Among 13 crystals that contain selenium, we seek one whose minimum direct gap is 0.812 eV, to within 0.050 eV. Runs in VASP 6.6.1 with LDA give the minimum direct gap candidate by candidate. All structures were relaxed with PBEsol before these calculations.

The following list shows the mean atomic mass, known for all candidates.

| candidate | structure | mean atomic mass (u) |
|---|---|---|
| Ge2SnTe2Se | Cm | 99.7 |
| MgPb4Te3Se2 | I-4m2 | 139.4 |
| ZrCdAu6Se6 | R3 | 132.8 |
| Zn5CdTe5Se | P3m1 | 96.4 |
| ZnCd2SeS2 | I-4m2 | 72.2 |
| NaInSe2 | R-3m | 73.9 |
| Pb6TeSe2S3 | C2/m | 135.4 |
| MgZnSe2 | P3m1 | 61.9 |
| Zn3SeS2 | Imm2 | 56.5 |
| ScAgSe2 | R3m | 77.7 |
| Cd4Te3Se | Pm | 113.9 |
| TaNbSe5 | P2/m | 95.5 |
| Ga5CuSe8 | P-42m | 74.6 |

In crystals that contain selenium, a higher mean atomic mass usually comes with a smaller minimum direct gap, according to earlier results. The search relies on this.

We start with MgPb4Te3Se2. Its minimum direct gap comes out as 0.572 eV.

Since the value is too low, we choose ZrCdAu6Se6, whose mean atomic mass is lower at 132.8 u. Its result is 0.571 eV.

The result for ZrCdAu6Se6 breaks the expected trend and moves away from the target, so more than the mean atomic mass counts. Since the value is too low, we choose Cd4Te3Se, whose mean atomic mass is lower at 113.9 u. Its result is 0.287 eV.

For Cd4Te3Se, the value moves the wrong way. The mean atomic mass alone does not settle the outcome. Since the value is too low, we choose Ga5CuSe8, whose mean atomic mass is lower at 74.6 u. Its result is 0.432 eV.

That is too low, so the next candidate has a lower mean atomic mass: MgZnSe2, at 61.9 u. It gives 1.477 eV.

The last two results, joined by a straight line, call for a mean atomic mass near 70.0 u. Among the candidates left, ZnCd2SeS2 at 72.2 u comes nearest and gives 0.833 eV.

The value falls within the tolerance, which makes this the crystal the search looks for.